For 10 crystals of three elements, the question is which one has a density of 6.7 g/cm³, give or take 0.2 g/cm³. The density of each candidate is calculated in turn with r2SCAN in VASP 6.6.1. The following table lists the known mean atomic mass of each candidate.

| candidate | mean atomic mass (u) |
|---|---|
| Zn3Ag3Sn2 (Pm) | 94.65 |
| CaMgSi (half-Heusler) | 30.82 |
| Li2AgBi (Heusler) | 82.68 |
| TaSbS2 (P-6m2) | 91.71 |
| K3AuGe4 (Pmmn) | 75.60 |
| ZrTi3B8 (P6/mmm) | 26.78 |
| Zr3TiN4 (Imma) | 47.20 |
| NbPt6Mo (P-6m2) | 169.92 |
| Mg2Hg3O5 (Imm2) | 73.04 |
| GaInSb2 (P3m1) | 107.02 |

Among crystals of three elements, a higher mean atomic mass has mostly gone with a higher density in earlier results, and the search uses this as a guide.

A first calculation for Mg2Hg3O5 yields a density of 8.3 g/cm³. The result exceeds the target. Moving to a lower mean atomic mass, the next candidate is Zr3TiN4 (47.20 u), which gives 6.8 g/cm³. With this result, the search has found its crystal.